Calculations with LDA in CP2K 2026.2 are used to find out at which strain along [0001] under uniaxial stress the volume per atom of Mo2TeS3 (P3m1) equals 18.52 Å³, to within 0.03 Å³. Runs are available only at the following settings: -1.5, -0.75, 0, +0.75 and +1.5 %.

Starting at +1.5 %, the calculation returns 18.90 Å³.

A result that is too high can be corrected with a known relation, namely that stretching a crystal usually gives it more volume. Following it, the search continues at 0 %, which gives 18.65 Å³.

The last two results define a straight line that reaches the target at about -0.78 %. Since the closest setting available is -0.75 %, the next run uses it and gives 18.52 Å³.

With this result inside the tolerance, the workflow stops, having used three runs in total.

All of the runs from the steps above are collected here in the order they were carried out.

```
strain (%)	volume per atom (Å³)
1.5	18.90
0	18.65
-0.75	18.52
```